Here's the question: at which biaxial strain in the (110) plane does the minimum direct gap of La2Ti2O7 (Fd-3m) reach 4.231 eV, to within 0.010 eV? We answer it with HSEsol calculations in VASP. Before any of these calculations, the crystal structures had been relaxed with r2SCAN, which is another method. Our options for the calculation are 0, +1, +2 and +3 %. Any answer has to be one of these.

At 0 %, the first calculation comes out at 4.373 eV. Look at where we started: an end of the range, and the value was already too high. Only one direction is left, so we go to +1 %, which gives 4.305 eV. A straight line through the last two runs hits the target at about +2.1 %. The nearest available setting is +2 %, and there we get 4.234 eV. Here the result is inside the tolerance, and the search is done after three runs.

Below is every run from the steps above, kept in the order they happened.

| strain (%) | minimum direct gap (eV) |
|---|---|
| 0 | 4.373 |
| 1 | 4.305 |
| 2 | 4.234 |